The density of Cd4HgTe3Se2 (Imm2) as a function of biaxial strain in the (100) plane

For Cd4HgTe3Se2 (Imm2), the task is to locate the biaxial strain in the (100) plane that gives a density of 6.395 g/cm³, with a tolerance of 0.008 g/cm³. The runs are done with Stillinger-Weber in LAMMPS 22 Jul 2025. Runs exist for -1, -0.5, 0, +0.5 and +1 % and for no other settings, so the question has to be answered on this grid.

A first calculation at 0 % yields 6.316 g/cm³. As stretching a crystal usually lowers its density, and the present value is too low, the search moves towards -0.5 %. With this setting we obtain 6.355 g/cm³. A straight line through the last two runs reaches the target at about -1.01 %. The nearest setting available is -1 %, which gives 6.393 g/cm³. This agrees with the target within the tolerance, which concludes the search.

The runs described above are listed in the next table in the order in which they were made.

```
strain (%)  density (g/cm³)
0                     6.316
-0.5                  6.355
-1                    6.393
```